This entry follows a search through 9 films with (010) faces for an ionisation energy of 5.9 eV, within 0.1 eV. Each candidate is calculated in turn with PBEsol, using GPAW. From earlier calculations, the candidates have the following values of mean nearest-neighbour distance:

\begin{tabular}{lrrr}
\hline
candidate & crystal structure & film & mean nearest-neighbour distance (Å) \\
\hline
In3SbAsP(010) & Cm & 8.7 Å & 2.5907 \\
GaAgAsBr(010) & Cc & 4.2 Å & 2.4400 \\
GeSnTeSe(010) & Cm & 4.2 Å & 2.6894 \\
GaAlAs2(010) & Pmc2\_1 & 13.8 Å & 2.4377 \\
BiSbTe2Se(010) & Cm & 8.5 Å & 2.7596 \\
Na2CuF4(010) & P2\_1/c & 4.6 Å & 2.0008 \\
Rb2K3Cl5(010) & C2/m & 8.0 Å & 3.2161 \\
Li2LuBiS4(010) & C2/m & 9.6 Å & 2.5296 \\
TaVO5(010) & P2\_1/m & 3.7 Å & 1.7595 \\
\hline
\end{tabular}

Since earlier results for films with (010) faces show a larger mean nearest-neighbour distance mostly going with a lower ionisation energy, the search follows that pattern when choosing candidates.

The first candidate is GeSnTeSe(010), with an ionisation energy of 4.6 eV. Since that is too low, we pick Na2CuF4(010), whose mean nearest-neighbour distance is smaller at 2.0008 Å. Its result is 5.5 eV. That is too low, so next comes a crystal with a smaller mean nearest-neighbour distance: TaVO5(010), at 1.7595 Å. It gives 6.9 eV. After three runs, the search ends without a match. Going by the results so far and the rule behind the search, the crystal we want should have a mean nearest-neighbour distance between 1.7595 Å and 2.0008 Å, but none of the untried candidates falls in that range. The nearest result was Na2CuF4(010)'s, at 5.5 eV.